**Screening crystals of three elements for a given Debye temperature**

The Debye temperature of 12 crystals of three elements is calculated one candidate after another with EAM in LAMMPS 22 Jul 2025, until one is within 6.00 K of 345.35 K.

The mean atomic mass of each candidate is already known and is listed below.

| candidate | structure | mean atomic mass (u) |
|---|---|---|
| Fe2CoNi5 | Pmmm | 58 |
| CoNiPd2 | Pmm2 | 83 |
| Fe14CoPd | Pm-3m | 59 |
| AlCuAg2 | C2/c | 77 |
| Co3Ni2Pt | I4_1/amd | 82 |
| TiCuAg2 | P3m1 | 82 |
| CoNiCu2 | I-4m2 | 61 |
| TaAgPt3 | Cm | 175 |
| TiCu6W | Pmm2 | 77 |
| Ti3TaW4 | Cmmm | 132 |
| FeNi2Pd | R3m | 70 |
| Co2CuAg | P-6m2 | 72 |

The choice was guided by earlier results for crystals of three elements, in which a higher mean atomic mass mostly comes with a lower Debye temperature.

The search begins with Co2CuAg, which gives 312.43 K. The result is too low, so a crystal with a lower mean atomic mass is chosen next: Fe2CoNi5, with 58 u. It gives 414.59 K. A straight line through the last two results puts the target at a mean atomic mass of about 67 u. Of the crystals left, FeNi2Pd comes nearest, at 70 u, and gives 340.02 K. This crystal is therefore the one that was looked for.